The biaxial strain in its plane required for a given maximum zone-centre phonon frequency without LO shift of WSeS (single layer)

Calculations with PBEsol in GPAW are used to find the biaxial strain in its plane at which the maximum zone-centre phonon frequency without LO shift of WSeS (single layer) comes to 425.38 cm⁻¹, allowing a deviation of 0.60 cm⁻¹. Only the settings -1.5, -0.75, 0, +0.75 and +1.5 % are accessible to calculation.

The first run, at 0 %, gives 419.20 cm⁻¹.

The value falls short of the target. One run alone does not indicate the direction of change, so a further run follows at +0.75 %, giving 416.17 cm⁻¹.

On a linear estimate from the preceding two runs, the target should be met near -1.53 %. The next run is at -1.5 %, the nearest setting available, and gives 425.02 cm⁻¹.

The deviation from the target is within the tolerance, and the search ends here.

The following table gives all runs in the order in which they were made.

| strain (%) | max. phonon at Γ, no LO shift (cm⁻¹) |
|---|---|
| 0 | 419.20 |
| 0.75 | 416.17 |
| -1.5 | 425.02 |